The aim was to identify the share of Cd replaced by Hg at which CdSe (wurtzite) has a lattice parameter a of 4.2799 Å, within 0.0010 Å. To this end, Stillinger-Weber calculations were carried out with LAMMPS. Runs can be performed only at the settings 0, 25, 50, 75 and 100 %, and no intermediate values are accessible.

A value of 4.3025 Å resulted from the initial run at 100 %.

The first run sat at the edge of the available settings and exceeded the target. The search therefore moved inward to 50 %, where the result was 4.2880 Å.

A linear estimate from the previous two runs suggests 22 %. Accordingly, 25 % was chosen as the nearest available setting, yielding 4.2829 Å.

A linear estimate based on the last two results places the target near 10 %. The closest available setting is 0 %, at which 4.2779 Å was obtained.

The search ends without a suitable setting. The target of 4.2799 Å lies between the results for the neighbouring settings 0 % and 25 %, but neither of them is within the tolerance. The closest result, 4.2779 Å, is obtained with 0 %. Linear interpolation between the two results places the target at approximately 10 %.